# Finding the biaxial strain in the (001) plane that gives TiSiO4 (Cmmm) a chosen density

Here the task is to find the biaxial strain in the (001) plane that brings the density of TiSiO4 (Cmmm) to 4.14 g/cm³, with a tolerance of 0.02 g/cm³. The runs are done with PET-MAD-S 1.6 in UPET. For this question I work with the settings -3, -1.5, 0, +1.5 and +3 % only, because those are the ones at which a run can be done.

Starting at 0 %, I find 4.27 g/cm³. The value so far is too high. Since stretching a crystal usually lowers its density, I move to +1.5 %, which gives 4.18 g/cm³. The last step went the right way but not far enough, so I go on to +3 %. This gives 4.08 g/cm³. The target 4.14 g/cm³ lies between the results for +1.5 % and +3 %, which are neighbouring settings, but neither is close enough. The nearer of the two is +1.5 %, with 4.18 g/cm³. A straight line between them would reach the target at about +2.1 %.